# Selection by density among crystals of space group P2_1/c that contain oxygen

The 9 crystals of space group P2_1/c that contain oxygen are searched for a density of 5.738 g/cm³, within 0.100 g/cm³, by calculating one candidate at a time with PBE in Quantum ESPRESSO.

The candidates, with their known mean atomic mass:

```
candidate,mean atomic mass (u)
ZrGeO4,37.98
TiGeO4,30.75
TiWO4,49.28
HfGeO4,52.52
TiO2,26.62
ZrO2,41.07
HfSiO4,45.10
TiSe2O6,33.53
Pb2Bi2O5,101.37
```

Among crystals of space group P2_1/c that contain oxygen, those with a higher mean atomic mass have mostly had a higher density in earlier results, and the choice of candidates follows this.

First candidate: TiWO4, giving 7.353 g/cm³. The result is too high, so TiO2 follows, with a lower mean atomic mass of 26.62 u. It yields 4.432 g/cm³. The last two results, joined by a straight line, reach the target at a mean atomic mass of about 36.75 u. Of the remaining crystals, ZrGeO4 with 37.98 u is closest. It gives 5.558 g/cm³. A straight line through the last two results puts the target at a mean atomic mass of about 39.80 u. Of those left, ZrO2 comes nearest (41.07 u) and gives 5.673 g/cm³. The result is within the tolerance, and this crystal is the one sought.